For InAgSe2 (P-4m2), the density depends on the biaxial strain in the (110) plane. This search finds the biaxial strain in the (110) plane that gives a density of 6.02 g/cm³, within 0.01 g/cm³. The calculations are done with LDA in VASP 6.6.1. Runs are possible only at the following settings: -1.5, 0, +1.5 and +3 %.

The first run is at 0 %. It gives 5.97 g/cm³. The value so far is too low. Since stretching a crystal usually lowers its density, the next setting is taken from the side this points to. That setting is -1.5 %. It gives 6.02 g/cm³. This meets the tolerance. The workflow ends the search.